### Screening crystals that contain silicon for a target minimum direct gap

The candidates are 13 crystals that contain silicon. The goal is a minimum direct gap of 6.468 eV, within 0.200 eV. Each candidate is calculated separately with SCAN+rVV10 in VASP.

For all candidates, the mean atomic mass is known in advance. It is listed in the following table.

| candidate | mean atomic mass (u) |
|---|---|
| SiTe2 (I-42d) | 94 |
| SiSnPb2P4 (I-4) | 86 |
| AlSiP (P3m1) | 29 |
| SiS2 (I-42d) | 31 |
| SiO2 (I-42d) | 20 |
| SiO2 (P3_221) | 20 |
| Zn2SiSnP4 (I-4) | 50 |
| ScSiTe3 (P-31m) | 91 |
| MgAu2SiSe3S (Cm) | 89 |
| CdSiAs2 (I-42d) | 73 |
| HfSiO4 (I4_1/amd) | 45 |
| Mg2SiGeO6 (C2/m) | 25 |
| HfSiO4 (F-43m) | 45 |

For crystals that contain silicon, earlier results show a trend. Where the mean atomic mass is higher, the minimum direct gap is mostly smaller. The choice of candidates follows this trend.

The search starts with MgAu2SiSe3S. The result is 0.769 eV. The target is higher than this result. The next choice is SiO2 (I-42d), whose mean atomic mass is lower, at 20 u. It gives 6.467 eV. The sought crystal has been found. No further candidates are checked.